Lattice parameter a of CuO (rock salt) tuned by pressure

Task: find the pressure at which the lattice parameter a of CuO (rock salt) reached 4.171 Å, within 0.005 Å. Calculations were run with PET-MAD-S 1.6 in UPET. Runs were possible only at 0, 4, 8, 12 and 16 GPa.

The series began at 0 GPa, with a result of 4.181 Å. Result too high. Because pressure usually shortens the lattice parameters, the search moved to 4 GPa, which returned 4.156 Å. The search ended without a match. The target, 4.171 Å, lay between the results for 0 GPa and 4 GPa, two neighbouring settings, yet both missed it by more than the tolerance. 0 GPa came closest at 4.181 Å. Linear interpolation put the target at roughly 1.6 GPa.